### Search for a target mean nearest-neighbour distance among crystals that contain oxygen

The target was a mean nearest-neighbour distance of 2.23 Å, within 0.01 Å, and the candidates were 9 crystals that contain oxygen. I calculated them one at a time with PBEsol in VASP. Here is the mean atomic mass for each candidate, which was known beforehand.

```
candidate           mean atomic mass (u)
ZrTiGe2O8 (Immm)                   34.36
MgCdSi4Sn2O12 (C2)                 33.92
ZrGeSn2O8 (I-4)                    44.11
AlNO4 (I-4)                        17.50
HfGe2SnO6 (P4/m)                   53.85
Mg5CdO6 (Cmmm)                     27.49
BaCaZrHfO6 (F-43m)                 54.31
ZrNbO4 (Pmn2_1)                    41.35
IrMoO5 (Amm2)                      52.60
```

I relied on a trend seen in earlier results for crystals that contain oxygen: a higher mean atomic mass mostly came with a larger mean nearest-neighbour distance.

First I calculated HfGe2SnO6. Its mean nearest-neighbour distance was 2.12 Å.

Too low, so I moved to a higher mean atomic mass and tried BaCaZrHfO6, whose mean atomic mass is 54.31 u. The result was 2.23 Å.

That was within the tolerance of the target, so this crystal was the one I was looking for.